We want to know at what biaxial strain in the (001) plane the density of WMo3S8 (Pmm2) comes to 5.584 g/cm³, give or take 0.010 g/cm³. To find out, we run PBE+D3(BJ) in VASP. You can pick from 0, +0.8, +1.6 and +2.4 %, and no other settings are possible for the runs.

The first run, at +0.8 %, gives 5.742 g/cm³. We know that stretching a crystal usually lowers its density. With the current value too high, that points towards +1.6 %, and the run there gives 5.665 g/cm³. A straight line through the last two runs reaches the target at about +2.44 %. The nearest setting available is +2.4 %, which gives 5.588 g/cm³. This is within the tolerance of the target, so the search stops here.